**Search over biaxial strain in its plane for the band gap of Ga3Se2S (single layer)**

Target: band gap of Ga3Se2S (single layer) at 1.6 eV ± 0.1 eV. Variable: biaxial strain in its plane. Method PBE, program VASP. Runs are available only at -1.5, 0, +1.5 and +3 %.

The first calculation, at -1.5 %, gives 2.3 eV.

Result of the first run is above the target. That run already sat at the limit of the range, so the search can only move one way. +1.5 % gives 1.6 eV. The result is close enough to 1.6 eV. Search ends.